Among 10 crystals that contain tungsten, one with a shear modulus of 47.38 GPa (tolerance 0.30 GPa) is sought. Each candidate is calculated separately, PET-OMAD-S+D3(BJ) in UPET 0.3.1.

Earlier calculations give the formation energy of each candidate:

```
candidate   structure  formation energy (eV/atom)
WMoSe2S2           Pm                       -0.84
W4TeS7           P3m1                       -0.88
W2TeS3         Pmn2_1                       -0.76
W3MoSe2S6          Cm                       -0.93
W5Se4S6            Cm                       -0.84
W2Mo2TeSe7         Pm                       -0.56
WMoTeSe2S          Pm                       -0.59
WPBr              R3m                       -0.20
WMoTe2S2           Cm                       -0.57
W4Te3Se5         P3m1                       -0.36
```

Earlier results for crystals that contain tungsten show that those with a higher formation energy mostly have a lower shear modulus. This guides the choice of the next candidate.

1. WMoTe2S2 is calculated first and gives 51.37 GPa.
2. Above target. Next is W4Te3Se5, with a higher formation energy of -0.36 eV/atom: 45.84 GPa.
3. Too low. W2Mo2TeSe7, whose formation energy is -0.56 eV/atom, is lower in formation energy and gives 47.48 GPa.

This crystal matches the target within the tolerance, which ends the search after three runs.